## Locating a crystal with a set volume per atom among crystals that contain arsenic

Which of 11 crystals that contain arsenic has a volume per atom of 12.16 Å³, within 0.60 Å³? The volume per atom is calculated with PET-OMat-S in UPET 0.3.1, one candidate at a time.

The mean atomic mass of each candidate is already known:

| candidate | structure | mean atomic mass (u) |
|---|---|---|
| AlGaIn2As2P2 | Cm | 67.27 |
| Cd3BiSbAs2 | P-6m2 | 116.83 |
| AlGa3InSb4As | Cm | 91.29 |
| AlGa2As3 | R3 | 65.20 |
| Al6AsN5 | Cm | 25.57 |
| GaIn2Sb2As | Imm2 | 102.97 |
| Ga3InSbAs3 | Amm2 | 83.81 |
| Al3AsP2 | Cmc2_1 | 36.30 |
| KPd2As2 | P4/mmm | 80.36 |
| Mn4SbAs3 | P-6m2 | 70.78 |
| Al2GaSbAs2 | P3m1 | 65.88 |

Within crystals that contain arsenic, earlier results show mean atomic mass and volume per atom mostly rising together, a higher mean atomic mass with a larger volume per atom. This guides the search.

1. GaIn2Sb2As is calculated first and gives 31.92 Å³.
2. This is too high, so the next candidate has a lower mean atomic mass: Al6AsN5, with 25.57 u. It gives 12.27 Å³.

With 12.27 Å³, Al6AsN5 meets the target.